LDA calculations in FLEUR are used to find the strain along [1-100] under uniaxial stress at which Mo2SeS3 (P3m1) has a band gap of 0.549 eV, to within 0.005 eV. Before the calculations, each structure was relaxed using PBE+D3(BJ). Runs are limited to -3, -1.5, 0, +1.5 and +3 %.

The first run, at 0 %, gives 0.624 eV.

Too high. One run does not show which way to go, so a second run is made at +3 %: 0.547 eV.

Within tolerance at +3 % (0.547 eV). Total: two runs.

By interpolation, 0.549 eV exactly would fall at about +2.92 %.